## Search among crystals that contain tin for a given elastic constant C33

Problem: which of 9 crystals that contain tin has an elastic constant C33 of 94.14 GPa, within 5.00 GPa? The elastic constant C33 is calculated with PET-OMat-S in UPET 0.3.1, one candidate at a time.

For each candidate, the volume per atom is already available from previous calculations:

```
candidate   structure  volume per atom (Å³)
Si7Ge2Sn          R3m                  22.4
CsSnBrCl2      P4/mmm                  37.5
Si6SnC            R3m                  19.0
SiSn2            P3m1                  30.8
Li4InAgSn2       R-3m                  18.6
Si2SnC3         I-4m2                  12.2
Si4GeSn5          R3m                  28.2
CdSnSb2           R3m                  36.4
CdSnTe3           R3m                  30.8
```

In earlier results for crystals that contain tin, the volume per atom and the elastic constant C33 mostly move in opposite directions: a larger volume per atom, a lower elastic constant C33. This trend guides the search among the candidates. First candidate: Si2SnC3, with 299.83 GPa. Since the value exceeds the target, we move to a larger volume per atom and take CdSnSb2, whose volume per atom is 36.4 Å³. The result is 50.64 GPa. Too low. Next is a crystal with a smaller volume per atom, namely SiSn2 (30.8 Å³), which gives 91.70 GPa. The tolerance is met, and the search ends with this crystal.